We used UPET 0.3.1 with PET-MAD-S 1.6 to work out which pressure gave Cu2AgSn (R-3m) a lattice parameter c of 21.9367 Å, allowing 0.0200 Å either way. Only the settings 0, 1.5, 3 and 4.5 GPa are admissible for the calculations.

We started at 3 GPa and got 21.7173 Å. Since pressure usually shortens the lattice parameters, and our value was too low, we went to 0 GPa next. It came out at 21.9374 Å. That landed within the tolerance, which ended the search. Between the runs, an interpolation put exactly 21.9367 Å at roughly 0.01 GPa.